**Locating the share of Cd replaced by Hg that yields a desired lattice parameter a for CdSe (wurtzite)**

The aim is a lattice parameter a of 4.341 Å (tolerance 0.002 Å) for CdSe (wurtzite), to be reached by varying the share of Cd replaced by Hg. Calculations use r2SCAN in the unnamed code. Only the settings 0, 25, 50, 75 and 100 % are admissible for the calculations.

The search begins at 75 %, with a result of 4.368 Å.

Too high, but a single point leaves the direction open, so a second run follows at 25 %. It yields 4.352 Å.

The step was too small, though correctly directed. The next run, at 0 %, gives 4.341 Å.

This lies within the tolerance, and the search ends after three runs.